The question addressed here is what biaxial strain in the (010) plane gives Mg3ZnO4 (Pmm2) an in-plane stress of -4.383 GPa, allowing a deviation of 0.400 GPa. It is answered by calculations with rigid-ion Morse in LAMMPS. Calculations are available only at -1.5, -0.75, +0.75 and +1.5 %.

The first run, at -0.75 %, gives -2.141 GPa.

So far the value is too high. It is known that more stretching needs more tensile stress. The search therefore continues with -1.5 %, and the result is -4.522 GPa. This agrees with the target of -4.383 GPa within the tolerance, and the search ends after two runs.